Finding a crystal with the right ionisation energy among films with (100) faces

Our question: among 14 films with (100) faces, which one has an ionisation energy of 6.2 eV, to within 0.1 eV? Each candidate is calculated separately with HSE06 in VASP 6.6.1.

Earlier calculations give the band gap for every candidate, as shown in the following table.

| candidate | crystal structure | film | band gap (eV) |
|---|---|---|---|
| CdSn4Se5(100) | I4/m | 9.3 Å | 1.000 |
| TaZn2N3(100) | Cmc2_1 | 14.6 Å | 3.431 |
| Ba2SrS3(100) | Immm | 11.0 Å | 2.717 |
| Ag2SnSeS2(100) | Cmc2_1 | 18.3 Å | 1.572 |
| Mg2InCuS4(100) | I-42m | 14.0 Å | 2.304 |
| AgSbS(100) | Pnma | 18.5 Å | 0.952 |
| Sn2Te5(100) | C2/m | 17.5 Å | 1.250 |
| BaAgSeF(100) | P4/nmm | 8.6 Å | 2.062 |
| InAlN2(100) | Pna2_1 | 8.6 Å | 2.148 |
| Cu2SiS3(100) | Cmc2_1 | 16.2 Å | 2.723 |
| SrS3(100) | Aea2 | 10.1 Å | 2.135 |
| Sr2MgSb2(100) | Cmc2_1 | 7.1 Å | 0.743 |
| Zn2GaNO2(100) | Cmc2_1 | 14.4 Å | 2.778 |
| Ba2MgAs2(100) | Cmc2_1 | 9.1 Å | 1.043 |

When we look at earlier results for films with (100) faces, a larger band gap tends to go with a higher ionisation energy. That gives us a sensible way to choose. To begin, we take Sr2MgSb2(100), which gives 4.0 eV. Too low. The next candidate should have a larger band gap, so we take Zn2GaNO2(100), at 2.778 eV, and get 6.3 eV. We are now close enough to the target of 6.2 eV, and this crystal is the one we wanted.